Problem: find a crystal among 12 crystals that contain indium with an elastic constant C11 of 224.51 GPa, within 9.00 GPa. Method: calculate the elastic constant C11 with SevenNet-l3i5 in SevenNet, candidate by candidate.

The table below lists the formation energy of every candidate, taken from earlier calculations.

| candidate | formation energy (eV/atom) |
|---|---|
| ScGaIn2O6 (P-6m2) | -2.10 |
| AlGa4InP6 (P3m1) | -0.40 |
| AlInBiP (P3m1) | -0.10 |
| AlGa4InN6 (P3m1) | -0.52 |
| AlInO3 (R3c) | -2.23 |
| ScInO3 (P3m1) | -2.42 |
| In2CdGeO6 (P-6m2) | -1.31 |
| Mn6AlIn (Pm-3) | 0.06 |
| In4Ni (I4/mmm) | -0.03 |
| MgIn3 (P4/mmm) | -0.04 |
| AlGa4InAs6 (P3m1) | -0.33 |
| InNiSb2 (P-4m2) | 0.10 |

Earlier results for crystals that contain indium show that those with a higher formation energy mostly have a lower elastic constant C11. This guides the choice.

1. We begin with AlGa4InAs6. Its elastic constant C11 comes out as 93.21 GPa.
2. Too low. A lower formation energy should help, so the next candidate is In2CdGeO6, with a formation energy of -1.31 eV/atom. It gives 189.17 GPa.
3. To bring the value up, we pick a crystal whose formation energy is lower: ScGaIn2O6, at -2.10 eV/atom. The result is 232.01 GPa.

The search is therefore complete after three runs, and this crystal is the answer.